**The biaxial strain in the (100) plane that brings Zn5HgTe6 (Cm) to a chosen density**

The goal is to find the biaxial strain in the (100) plane at which the density of Zn5HgTe6 (Cm) comes to 6.433 g/cm³, give or take 0.010 g/cm³. The tool for this is PET-MAD-S 1.6+D3(BJ), run in UPET 0.3.1. The calculations could be run only at -3, -2, -1 and 0 %.

The first run, at -2 %, gives 6.343 g/cm³.

A known effect guides the next step: stretching a crystal usually lowers its density. The value so far is too low. So the search moves to -3 %. That run gives 6.432 g/cm³.

It lies within the tolerance of the target. No further run is needed.